Minimum direct gap among crystals of three elements

Given 12 crystals of three elements, we look for one whose minimum direct gap equals 4.11 eV within 0.10 eV, calculating candidates one by one with PBEsol+D3(BJ) in the unnamed plane-wave code.

The mean nearest-neighbour distance of each candidate is known from earlier calculations and is listed below.

```
candidate  structure  mean nearest-neighbour distance (Å)
Mg2TiO4       spinel                                1.896
Mg2SnO4       spinel                                1.994
ScGaO3           R32                                1.981
W2SeS3          C2/m                                2.408
AlAgO2      P6_3/mmc                                1.949
Mg2SiO4       spinel                                1.775
Sn2CO6          C222                                1.626
KNbO3           P4mm                                2.093
Si2N2O        Cmc2_1                                1.666
AlCuS2      P6_3/mmc                                2.174
Sb2Te2S          R3m                                2.868
Mg2ZnO3        P-3m1                                2.089
```

Earlier results for crystals of three elements show that those with a larger mean nearest-neighbour distance mostly have a smaller minimum direct gap. This guides the choice of the next candidate.

For Mg2TiO4, the first candidate, the calculation gives 4.61 eV. The value exceeds the target, so the choice moves to a larger mean nearest-neighbour distance. ScGaO3 (1.981 Å) gives 4.04 eV. This is the required crystal. The search took two runs.